A search among crystals of three elements for a chosen maximum zone-centre phonon frequency without LO shift

The task: among 12 crystals of three elements, find one with a maximum zone-centre phonon frequency without LO shift of 148.3 cm⁻¹, within 20.0 cm⁻¹. Each candidate is calculated in turn with PBEsol in Quantum ESPRESSO. The volume per atom of every candidate is known from earlier calculations. Here they are.

| candidate | structure | volume per atom (Å³) |
|---|---|---|
| GaInP2 | R3m | 22.742 |
| TiIrO4 | Cmmm | 10.539 |
| KScO2 | R-3m | 13.404 |
| CaCo2Ge2 | I4/mmm | 15.585 |
| WMoO6 | P4mm | 13.936 |
| RuWSi | half-Heusler | 16.015 |
| KInS2 | R-3m | 23.507 |
| YNbO4 | Cmmm | 13.093 |
| HfCoSi | half-Heusler | 15.601 |
| Zr2ZnPd | P4/mmm | 17.916 |
| TlBiBr4 | Cmmm | 38.847 |
| TaMoN | P4/nmm | 12.120 |

Among crystals of three elements, a larger volume per atom mostly goes with a lower maximum zone-centre phonon frequency without LO shift. Earlier results show this. We use it to pick the next candidate.

1. The search begins with KScO2. It gives 523.1 cm⁻¹.
2. Above target, so the search turns to a larger volume per atom. KInS2 has 23.507 Å³ and gives 280.7 cm⁻¹.
3. That is too high. So a crystal with a larger volume per atom comes next: TlBiBr4, whose volume per atom is 38.847 Å³. It gives 156.8 cm⁻¹.

It meets the tolerance. This crystal is the answer, found after three runs.